**A search over biaxial strain in the (0001) plane for a given density in Mg2Ag2CO (R3m)**

The question is at which biaxial strain in the (0001) plane the density of Mg2Ag2CO (R3m) reaches 5.447 g/cm³, to within 0.007 g/cm³. We answer it by calculation with PBEsol in VASP. The calculations are limited to a fixed set of settings, namely -0.8, 0, +0.8 and +1.6 %, and no values in between are available.

We begin at +0.8 % and obtain 5.400 g/cm³. The value so far is too low. Since stretching a crystal usually lowers its density, the next setting should lie on the side this indicates, and so we take -0.8 %, which gives 5.497 g/cm³. From a linear estimate based on the last two runs, the target should lie near +0.02 %. The run at 0 %, as close as the settings allow, gives 5.447 g/cm³. The result is close enough to the target of 5.447 g/cm³, and no further runs are needed.

It helps to have the runs side by side, so here they are in the order in which they were performed.

```
strain (%),density (g/cm³)
0.8,5.400
-0.8,5.497
0,5.447
```